Task: find the share of In replaced by Al that gave In2TeSe (single layer) a lattice parameter a of 3.9519 Å, to within 0.0050 Å. The calculations were done with PBEsol in GPAW. Calculations were limited to the settings 0, 33.3, 66.7, 83.3 and 100 %.

The first run, at 100 %, gave 3.8999 Å. With the first run at the end of the available range and its result too low, every remaining candidate lay on one side. We took 66.7 % next and obtained 3.9617 Å. The runs at 66.7 % and 100 % fell on either side of the target. A run at 83.3 %, between them, gave 3.9346 Å. We found that the target of 3.9519 Å fell between the results for 66.7 % and 83.3 %, which were adjacent settings. Neither was within the tolerance. The best available setting was therefore 66.7 %, with 3.9617 Å, and a straight line between the two results suggested about 73 %.